Matching a target minimum direct gap within crystals of space group Amm2

Using rVV10 in the unnamed code, candidates among 9 crystals of space group Amm2 are calculated one by one until one has a minimum direct gap within 0.070 eV of 1.273 eV. For each candidate, earlier calculations provide the formation energy:

```
candidate,formation energy (eV/atom)
AlBP2,0.0848
B2AsN,0.1215
In2ICl,-0.8772
AlB2N3,-1.0004
Sr2ZrHfO6,-3.4989
AlB2P3,0.0489
Tl2ICl,-0.9883
AlB2Sb3,0.7577
AlB2As3,0.3835
```

Since earlier results for crystals of space group Amm2 mostly pair a higher formation energy with a smaller minimum direct gap, this trend directs the search.

The first candidate is Sr2ZrHfO6, with a minimum direct gap of 3.857 eV. Since the value is too high, the search moves to a higher formation energy. The choice is AlB2P3 (0.0489 eV/atom), which gives 0.986 eV. Below the target: a lower formation energy is needed, and In2ICl, at -0.8772 eV/atom, gives 1.224 eV. This is the crystal that was looked for, so the search ends here.